For TaNb2AsO10 (Pm), we want to find the pressure at which the mean nearest-neighbour distance comes to 1.8102 Å, within 0.0009 Å. We answer this with calculations using r2SCAN in VASP. It helps to know from the start that runs are possible only at 0, 4, 8, 12 and 16 GPa and at no setting in between.

We begin at 0 GPa. This first run gives 1.8280 Å. At this point the result is too high. Here a basic fact helps us: pressure usually brings the atoms closer together. Following it, we choose 8 GPa for the next run and obtain 1.8236 Å. We are closer now, though not yet there. Continuing the same way to 16 GPa gives 1.8105 Å. That result lies within the tolerance, and we can stop here. The search took three runs.

It helps to see all the runs side by side, so they are summarized below in the order in which they were done.

| pressure (GPa) | mean nearest-neighbour distance (Å) |
|---|---|
| 0 | 1.8280 |
| 8 | 1.8236 |
| 16 | 1.8105 |